The aim is to find the thickness of a film with (100) faces at which the electron affinity of BaLi2GeS4 (I-42m) reaches 4.031 eV, to within 0.030 eV. This is determined from calculations with PBE in the unnamed plane-wave code. The settings open to calculation are limited to 6.7, 10, 13.4 and 16.7 Å.

Starting at 13.4 Å, the result is 3.935 eV. This is too low, and a single run does not show which way to move, so a second run is made at 10 Å. It gives 3.856 eV. Reversing direction, the next run at 16.7 Å gives 4.021 eV. The result is within the tolerance, and no further runs are needed.